# The hunt for a set effective hole mass among crystals of four elements

Calculations with r2SCAN in GPAW are made one candidate at a time, to find which of 10 crystals of four elements has an effective hole mass of 1.28 mₑ, within 0.05 mₑ. Structural relaxation was done beforehand, with PBEsol. As a starting point, here is the band gap of each candidate from earlier calculations.

```json
[
  {"candidate": "AlIn2B3As6 (Cm)", "band gap (eV)": 0.3},
  {"candidate": "MgZnGe2O6 (R3)", "band gap (eV)": 3.7},
  {"candidate": "AlGaIn2Sb4 (I-42m)", "band gap (eV)": 0.6},
  {"candidate": "AlB3P2N2 (P3m1)", "band gap (eV)": 0.9},
  {"candidate": "Cd3PbSeS3 (P3m1)", "band gap (eV)": 1.5},
  {"candidate": "BaCaTi2O6 (P4mm)", "band gap (eV)": 2.2},
  {"candidate": "TiSnPb2O6 (Fm-3m)", "band gap (eV)": 3.1},
  {"candidate": "AlIn3As2P2 (Fmm2)", "band gap (eV)": 1.1},
  {"candidate": "Ga2InAsP2 (P3m1)", "band gap (eV)": 1.2},
  {"candidate": "SrLi4Se2Br2 (P4/mmm)", "band gap (eV)": 3.1}
]
```

Earlier results for crystals of four elements show that those with a larger band gap mostly have a larger effective hole mass as well, which helps guide the choice. A calculation for MgZnGe2O6 opens the search and yields 2.19 mₑ. Above the target, then. Next in line is BaCaTi2O6, chosen for its smaller band gap of 2.2 eV, and it gives 1.41 mₑ. Since the value is above the target, Cd3PbSeS3 follows, its band gap of 1.5 eV being smaller. It returns 0.47 mₑ. After three runs, the search ends without a match. Judging by the results so far and the rule that steered the search, the crystal being sought should have a band gap between 1.5 eV and 2.2 eV, yet none of the untried candidates falls in that range. The nearest result came from BaCaTi2O6, at 1.41 mₑ.